## Finding the biaxial strain in the (001) plane that gives LaHO2 (P2_1/m) a desired band gap

To find out which biaxial strain in the (001) plane gives LaHO2 (P2_1/m) a band gap of 3.939 eV, within 0.006 eV, we carry out a series of PBEsol calculations in VASP. Calculations are available only at the following settings: -4.5, -3, -1.5 and 0 %.

At 0 %, the first run gives 3.841 eV.
The opening run was placed at the edge of the range of settings. Its result fell short of the target, which leaves only the settings on one side to explore. Moving to -3 % gives 3.937 eV.
This is close enough to 3.939 eV to end the search, which took two runs in total.